I looked for the share of Zr replaced by Hf that gives ZrMn2 (P6_3/mmc) a net spin moment per atom of 0.26 μB, allowing 0.01 μB either way. The calculations use PBEsol in Quantum ESPRESSO. The available runs cover 0, 25, 50, 75 and 100 % and nothing in between.

At 100 % the result is 0.22 μB.
My first run used a setting at one end of the available range, and the value came out too low. That left only the settings on one side. I ran 50 % next, and it gave 0.29 μB.
A straight line through the last two runs reaches the target at about 71 %. The nearest setting available is 75 %, which gives 0.26 μB.
This result meets the target within the tolerance, and three runs were enough.